# Finding the biaxial strain in the (100) plane that gives MgGeO3 (Cmcm) a chosen minimum direct gap

Which biaxial strain in the (100) plane gives MgGeO3 (Cmcm) a minimum direct gap of 2.53 eV? The tolerance is 0.01 eV. Runs with TPSS in VASP 6.6.1 settle this. Runs are available only at the following settings: -1, -0.5, 0, +0.5 and +1 %.

At 0 % the result is 2.62 eV. This is too high. One run does not show which way to go. A second run at −1 % gives 2.73 eV.

Drawing a straight line through the last two results gives about +0.82 %. The closest setting available is +1 %. It yields 2.51 eV. The target falls between the runs at 0 % and +1 %. The next run is placed at +0.5 %. The result is 2.57 eV. The settings +0.5 % and +1 % are neighbours among those available. The target of 2.53 eV lies between their results. Neither result is within the tolerance. The closer of the two is +1 %, with 2.51 eV. A straight line between the two results reaches the target at about +0.83 %.